A formation energy of −0.60 eV/atom, to within 0.09 eV/atom, is wanted from among 10 crystals that contain sodium. The formation energy is worked out in VASP 6.6.1 with r2SCAN, one crystal at a time. Earlier calculations give the volume per atom of each candidate, as listed below.

| candidate | volume per atom (Å³) |
|---|---|
| Na2Bi2SO3 (Imm2) | 20.1 |
| NaAsF4 (R-3m) | 12.4 |
| Na6AgAuO2 (Fm-3m) | 19.0 |
| NaNiF3 (cubic perovskite) | 12.1 |
| NaBeSb (P6_3/mmc) | 23.1 |
| NaMgSb (P4/nmm) | 27.4 |
| Na3Ti2CoO6 (C2/m) | 10.4 |
| NaSrIn2 (Heusler) | 29.8 |
| NaSc2AgTe4 (P4/mmm) | 26.7 |
| Na2TiCrO6 (P4/mmm) | 10.7 |

Among crystals that contain sodium, a larger volume per atom has mostly gone with a higher formation energy in earlier results. The search uses this as a guide, within crystals that contain sodium.

The first candidate is NaSrIn2, with a formation energy of −0.33 eV/atom. That is too high, so next comes a crystal with a smaller volume per atom: NaMgSb, at 27.4 Å³. It gives −0.66 eV/atom. The crystal matches the target of −0.60 eV/atom, so no further crystals need checking.